I looked for the pressure that gives Ir (hcp) a volume per atom of 14.187 Å³, allowing 0.040 Å³ either way. The calculations use PET-OMat-S in UPET. The available runs cover 0, 5, 10, 15 and 20 GPa and nothing in between.

I start at 5 GPa and get 14.366 Å³.

At this point the value was too high, and it is known that pressure lowers the volume per atom. Following that, I tried 10 GPa, which gave 14.190 Å³.

This lies close enough to the target of 14.187 Å³, and I stopped after two runs.